The aim is to find the thickness of a film with (100) faces at which the electron affinity of HfO2 (P4_2/nmc) comes to 1.622 eV, within 0.002 eV. Calculations with HSE06@PBE in GPAW are used for this. Before these calculations, the structures were relaxed with PBEsol, which is not the method used here. Runs can be carried out at the following settings only: 3.6, 5.3, 7.1 and 8.9 Å.

At 5.3 Å, the first calculation yields 1.617 eV. The value is too low, but a single run does not indicate the direction. A second run at 3.6 Å gives 1.622 eV. This is within the tolerance, and the search ends here.